Tuning the product of resistivity and mean free path of Cu3Au (Cu3Au type) by pressure

This section determines the pressure for which the product of resistivity and mean free path of Cu3Au (Cu3Au type) is 9.74 ×10⁻¹⁶ Ω m² within 0.02 ×10⁻¹⁶ Ω m². All runs use PBEsol in GPAW. Runs are available at 0, 5, 10, 15 and 20 GPa and at no intermediate or further settings.

The run at 0 GPa is the first and gives 9.44 ×10⁻¹⁶ Ω m².

The first run used a setting at one end of the available range, and the result was too low. Only settings on one side are therefore left, and 5 GPa was run next. It gave 9.59 ×10⁻¹⁶ Ω m².

Drawing a straight line through the last two points puts the target near 10.0 GPa. The run at 10 GPa, the nearest available setting, gives 9.62 ×10⁻¹⁶ Ω m².

The last step went in the right direction but not far enough, so the next run is at 15 GPa. It gives 9.73 ×10⁻¹⁶ Ω m².

This is within the tolerance, so the search ends after four runs.